Out of 10 sheets that contain selenium, I wanted one whose effective hole mass came to 0.63 mₑ within 0.02 mₑ. I ran PBEsol calculations in VASP 6.6.1, one candidate after another. The minimum direct gap of each candidate was already known from earlier calculations:

| candidate | minimum direct gap (eV) |
|---|---|
| Mo3Se2S4 | 1.7 |
| AlGaIn2Te2Se2 | 1.2 |
| Ga4TeSe2S | 1.4 |
| ZrHfSn2Se8 | 0.9 |
| Hf2SeS3 | 0.8 |
| Ga2Sb2Te2SeS3 | 0.7 |
| PdSe2 | 1.5 |
| AgBiAs2Se6 | 0.7 |
| GeSnBi4Se8 | 0.9 |
| ZrHf4Se10 | 0.4 |

Among sheets that contain selenium, earlier results showed minimum direct gap and effective hole mass mostly rising together: a larger minimum direct gap usually meant a larger effective hole mass. This guided the choice. The first candidate was Ga4TeSe2S, and its effective hole mass came out as 0.20 mₑ. That was too low, so I took a crystal with a larger minimum direct gap next: Mo3Se2S4, with a minimum direct gap of 1.7 eV. It gave 0.62 mₑ. That matched the target of 0.63 mₑ within the tolerance, which made this crystal the answer.